To find a band gap of 1.327 eV within 0.060 eV among 10 films that contain lead, the candidates are calculated one by one with PBEsol in Quantum ESPRESSO. Earlier calculations give the mean nearest-neighbour distance of each candidate, listed in the following table.

| candidate | crystal structure | film | mean nearest-neighbour distance (Å) |
|---|---|---|---|
| SnPbF4(001) | – | 8 Å, Sn at the surface | 2.28 |
| Pb6Te5Se(10-10) | P-3m1 | 7.8 Å | 2.99 |
| Li2AgPb(110) | – | 9 Å, Pb at the surface | 2.76 |
| Li4Ag2PbSb(110) | – | 9 Å, Sb at the surface | 2.74 |
| CdPbS2(10-10) | R-3m | 3.5 Å | 2.51 |
| PbS(110) | rock salt | 8.3 Å | 2.73 |
| ZrTiPb2O6(010) | Amm2 | 4.0 Å | 1.98 |
| SnPb4TeSe4(11-20) | R3m | 6.5 Å | 2.77 |
| SnPb4Te3S2(11-20) | R-3m | 6.6 Å | 2.87 |
| Pb2SeS(11-20) | P3m1 | 10.1 Å | 2.75 |

For films that contain lead, earlier results indicate that the mean nearest-neighbour distance and the band gap mostly move in opposite directions: a larger mean nearest-neighbour distance tends to accompany a smaller value of band gap. The choice of candidates follows this.

First, SnPb4Te3S2(11-20) is calculated, giving a band gap of 0.000 eV.

Because the result is too low, CdPbS2(10-10) is calculated next. Its mean nearest-neighbour distance of 2.51 Å is smaller, and it yields 0.622 eV.

A straight line through the previous two results reaches the target at a mean nearest-neighbour distance of about 2.10 Å. Calculating ZrTiPb2O6(010), the closest remaining candidate at 1.98 Å, gives 1.338 eV.

This is the crystal that was looked for, and the search ends.